## Search for a target density of states near the Fermi level among crystals that contain niobium

Among 11 crystals that contain niobium, the one with a density of states near the Fermi level of 0.741 states/eV per atom, within 0.020 states/eV per atom, is sought. Candidates are calculated one after another with optB86b-vdW, using VASP 6.6.1. These calculations used structures relaxed in advance with r2SCAN.

The mean atomic mass of each candidate is already known and is listed below.

| candidate | mean atomic mass (u) |
|---|---|
| Zr2NbCN2 (I4mm) | 52.6 |
| NbPd2 (I4/mmm) | 101.9 |
| TaNbSi2 (R-3m) | 82.5 |
| Nb6AlGa (Pm-3) | 81.8 |
| TaNbP2 (R-3m) | 84.0 |
| HfTi2NbSi4 (Pmmm) | 59.9 |
| Sr2NbFeO6 (P4/mmm) | 42.0 |
| ZrTiNb2N4 (R3m) | 47.6 |
| NbW2CN2 (Cm) | 83.4 |
| Ta2Nb3N5 (C2/m) | 71.1 |
| Ti2NbCN2 (I4mm) | 38.1 |

In selecting candidates, use was made of the observation that crystals that contain niobium with a higher mean atomic mass mostly have a higher density of states near the Fermi level, according to earlier results.

The first calculation, for Ta2Nb3N5, yields a density of states near the Fermi level of 0.364 states/eV per atom. The value falls short of the target. The next candidate therefore has a higher mean atomic mass: NbPd2, at 101.9 u, which gives 0.741 states/eV per atom. As the result lies within the tolerance, the search ended with this crystal.